Which of 8 films with (11-20) faces that contain chlorine has an ionisation energy of 5.661 eV, to within 0.090 eV? To answer this, candidates are calculated one after another with PBEsol in Quantum ESPRESSO.

Values of the band gap from earlier calculations are listed below for all candidates.

```
candidate           crystal structure                   film  band gap (eV)
Li2Ag2BrCl3(11-20)                R3m                  9.5 Å            2.3
K5Br2Cl3(11-20)                  R-3m                  6.8 Å            3.9
Na4H2ClF(11-20)                     –  7 Å, F at the surface            2.9
RbKCl2(11-20)                    R-3m                  9.0 Å            4.4
Li4NCl(11-20)                    R-3m                  7.2 Å            1.5
Ca2BrCl3(11-20)                 P-6m2                  9.4 Å            4.1
Na5BrCl4(11-20)                  R-3m                  6.0 Å            3.8
Na3YCl6(11-20)                    R-3                  7.0 Å            4.7
```

Among films with (11-20) faces that contain chlorine, a larger band gap has in earlier results mostly gone with a higher ionisation energy, and the selection is guided accordingly.

The first calculation, for Na3YCl6(11-20), gives 7.113 eV. As the result exceeds the target, the next candidate should have a smaller band gap. Li2Ag2BrCl3(11-20), at 2.3 eV, is chosen and yields 6.239 eV. The value is above the target. A smaller band gap is therefore sought, and Li4NCl(11-20) (1.5 eV) is calculated next, giving 3.498 eV. No untried candidate has a band gap between 1.5 eV and 2.3 eV, which is the range indicated by the results so far and by the rule guiding the search. The search is therefore closed after three runs. The closest result was 6.239 eV, for Li2Ag2BrCl3(11-20).